### Tuning the density of Re3B (Cmcm) by pressure

The task is to locate the pressure for which the density of Re3B (Cmcm) equals 19.51 g/cm³, with a tolerance of 0.03 g/cm³. All runs use PBE+rVV10L in VASP. Runs can be carried out at 0, 4, 8 and 12 GPa, and at no other settings.

At 4 GPa, the initial calculation yields 19.14 g/cm³. It is known that pressure raises the density. With the current value too low, the search therefore continues at 8 GPa, where the result is 19.33 g/cm³. According to a linear estimate from the last two runs, the target lies at about 11.8 GPa. A run at the nearest available setting, 12 GPa, gives 19.51 g/cm³. The result is close enough to the target value of 19.51 g/cm³, so the search ends after three runs.